We want the share of O replaced by N at which NbVO4 (Imm2) has a lattice parameter b of 6.1080 Å, to within 0.0100 Å. The runs below use PBEsol in the unnamed plane-wave code. For this question, the choice is limited to 0, 6.25, 12.5 and 25 %, since those are the only settings at which runs are possible.

At 12.5 %, the result is 6.0008 Å. Too low. One run is not enough to know which way to go, so the next run is at 6.25 %. It gives 6.1056 Å. This is acceptably close to the target of 6.1080 Å, so the search is complete.